**Finding the pressure that gives Si7Ge3Sn4 (R3m) a chosen mean nearest-neighbour distance**

The aim here is to find the pressure at which the mean nearest-neighbour distance of Si7Ge3Sn4 (R3m) comes to 2.495 Å, within 0.002 Å. Each step is a GFN1-xTB calculation run in tblite. Since calculations could be done at 0, 1.5, 3 and 4.5 GPa only, the question must be answered among these values.

The search opens with a run at 3 GPa, which gives 2.480 Å. 1.5 GPa is the next choice: the value is too low, and pressure usually brings the atoms closer together. It yields 2.494 Å. Since this is within the tolerance of the target value, the search is complete after two runs.